The change in volume per atom of point defects in crystals that contain nitrogen: looking for a match

Which of 11 point defects in crystals that contain nitrogen has a change in volume per atom of 2.495 %, within 0.200 %? We calculate the change in volume per atom with PET-MAD-S 1.6 in UPET, one candidate at a time. Here are the values of distance to the site's neighbours for the candidates, known from earlier calculations.

```
candidate  crystal structure                      defect  mean distance to neighbours (Å)
Ti2N                I4_1/amd   H-doped, cell of 30 atoms                            2.094
WMoN2                   P3m1                    12.5% Sn                            2.417
NbN                NiAs type   H-doped, cell of 36 atoms                            2.192
InN                rock salt   W-doped, cell of 32 atoms                            2.127
Sc3AlN4               I4/mmm  In-doped, cell of 32 atoms                            2.303
Nb5MoN6                P-6m2                       5% Bi                            2.392
TaW2MoN4               P-3m1  Bi-doped, cell of 32 atoms                            2.499
V2N                    P-31m   C-doped, cell of 27 atoms                            1.995
Ta2NbN3                   P3                      25% Sb                            2.352
TaNbCN                  P3m1                    11.1% Se                            2.450
Ga3AsPN                 P3m1   S-doped, cell of 24 atoms                            2.406
```

Earlier results for point defects in crystals that contain nitrogen show that those with a larger distance to the site's neighbours mostly have a larger change in volume per atom as well. We use this to guide the choice among the candidates. First up is S-doped Ga3AsPN. Its change in volume per atom is 0.890 %. The value lies below the target, so we turn to Bi-doped TaW2MoN4, whose distance to the site's neighbours of 2.499 Å is larger. It comes out at 3.475 %. A linear estimate from the last two results suggests a distance to the site's neighbours of roughly 2.464 Å. TaNbCN with 11.1% Se, with 2.450 Å, is the nearest candidate left, and its result is 3.598 %. The result for TaNbCN with 11.1% Se moved away from the target, against the rule of thumb, so distance to the site's neighbours is not all that matters. The search goes on. We are too high, which points to a crystal with a smaller distance to the site's neighbours. With 2.417 Å, WMoN2 with 12.5% Sn fits, and it gives 2.539 %. So this crystal is the one we were searching for, and we can stop here.